# Working out the biaxial strain in the (001) plane needed for a given volume per atom in ZrC (rock salt)

The question was at which biaxial strain in the (001) plane the volume per atom of ZrC (rock salt) would reach 13.213 Å³, within 0.020 Å³, and we answered it with r2SCAN calculations in the unnamed code. Only the settings 0, +0.75, +1.5 and +2.25 % are admissible for the calculations.

To begin with we ran at 0 %, and the result was 13.072 Å³. At this point the value was too low. We knew that stretching a crystal usually gives it more volume, so we moved to +0.75 %, which gave 13.223 Å³. That landed within the tolerance, which ended the search. By interpolation between the runs, the setting for exactly 13.213 Å³ was about +0.700 %.